The aim here is an energy above the undeformed crystal of 11 meV/atom for BaTiO3 (cubic perovskite), to within 3 meV/atom, by adjusting the isotropic strain. Each trial is a calculation with PBE in the unnamed code. It helps to keep in mind that the calculations cover just -3, -2.4, -1.8, -1.2 and -0.6 %, and nothing beyond these settings.

Starting at -1.8 %, the calculation returns 21 meV/atom. It is known that the energy rises as the crystal is deformed further. Because the result obtained so far is too high, the next run uses -0.6 %, and it yields 2 meV/atom. Since the runs at -1.8 % and -0.6 % bracket the target, we try -1.2 %, which lies between them, and get 9 meV/atom. This is close enough to the target of 11 meV/atom, so the search stops after three runs.